Finding a match for a given shear modulus in crystals that contain tin

Which of these 12 crystals that contain tin has a shear modulus of 46 GPa, within 2 GPa? We calculate the shear modulus one candidate at a time, using MACE-MPA-0 in MACE.

The candidates and their mean nearest-neighbour distance, as found in earlier calculations, are as follows.

| candidate | structure | mean nearest-neighbour distance (Å) |
|---|---|---|
| Ge2SnC | R3m | 2.1591 |
| ZrHfSn2O8 | C2/m | 2.0961 |
| SnPb3O6 | R-3 | 2.2111 |
| SiGe2Sn3 | P3m1 | 2.6180 |
| In2GeSnO7 | Cm | 1.9072 |
| TlSn2SbO6 | Amm2 | 2.1310 |
| HfGe2SnO6 | P4/m | 2.1365 |
| Ag5Sn | R32 | 2.9761 |
| Ti2SnPb3O9 | P4mm | 2.0370 |
| ZnCdSn2Sb4 | Ama2 | 2.7193 |
| In7Ag4Sn | P-43m | 2.9145 |
| HfGe2SnO8 | Cm | 1.9404 |

Earlier results on crystals that contain tin are used here. In that group, the shear modulus is mostly lower where the mean nearest-neighbour distance is larger. The first run is on HfGe2SnO8. It gives 60 GPa. Too high. We choose Ge2SnC, with a larger mean nearest-neighbour distance of 2.1591 Å. It gives 33 GPa. A straight line through the last two results puts the target at a mean nearest-neighbour distance of about 2.0538 Å. Of those left, Ti2SnPb3O9 comes nearest (2.0370 Å). It gives 34 GPa. Summary after three runs: the wanted crystal should have a mean nearest-neighbour distance from 1.9404 Å to 2.0370 Å. This estimate comes from the results and the search rule. No remaining candidate fits the interval. The best result was 34 GPa, for Ti2SnPb3O9.